Question: at which biaxial strain in the (0001) plane does the density of SrNi2Ag3 (P6/mmm) reach 8.104 g/cm³, within 0.010 g/cm³? The answer is obtained from PBEsol calculations in VASP 6.6.1. Calculations are available only at -1, -0.5, 0, +0.5 and +1 %.

An initial calculation at +1 % gives 8.059 g/cm³. It is known that stretching a crystal usually lowers its density. As the value so far is too low, the search continued with 0 %. The result was 8.156 g/cm³. The straight line through the previous two results meets the target at roughly +0.54 %, so the next run is at +0.5 %, the closest setting available. It gives 8.107 g/cm³. This satisfies the tolerance for the target value 8.104 g/cm³, and the search ends after three runs.